At which biaxial strain in the (001) plane does the density of Si (diamond) come to 2.33 g/cm³, within 0.01 g/cm³? Calculations with LAK in VASP 6.6.1 answer this. Runs are available only at the following settings: -3.6, -2.4, -1.2 and 0 %.

The first calculation is done at 0 % and comes out at 2.29 g/cm³. So far the result is too low. It is known that stretching a crystal usually lowers its density, which points the search toward -2.4 %. That run gives 2.37 g/cm³.

A linear estimate from the last two runs points to about -1.2 %. The run is made at -1.2 %, the nearest available setting, and yields 2.33 g/cm³. The result lies within the tolerance, and the search is finished.